Target: a minimum optical phonon frequency of 307.5 cm⁻¹ for SiO2 (rutile), within 0.4 cm⁻¹. The biaxial strain in the (001) plane is varied in BKS runs with LAMMPS. Settings are limited to -2, -1, 0, +1 and +2 %.

The search starts at 0 %, which gives 313.5 cm⁻¹. The result is too high. To find the direction, a second run is made at +1 %, which gives 315.1 cm⁻¹. That step went the wrong way, so the next run is at -2 %: 307.5 cm⁻¹. That is close enough to the target of 307.5 cm⁻¹, and the search stops after three runs.